## Tuning the volume per atom of AlN (wurtzite) through the biaxial strain in the (11-20) plane

At which biaxial strain in the (11-20) plane does the volume per atom of AlN (wurtzite) reach 10.88 Å³, within 0.02 Å³? Calculations with PET-OMat-S in UPET are used to find out. The accessible settings are limited to 0, +0.8, +1.6 and +2.4 %.

At 0 %, the starting point, the result is 10.63 Å³. The current result is too low, and stretching a crystal usually gives it more volume. This points to +1.6 % as the next setting. The run there gives 10.88 Å³. This is within the tolerance, and the search ends.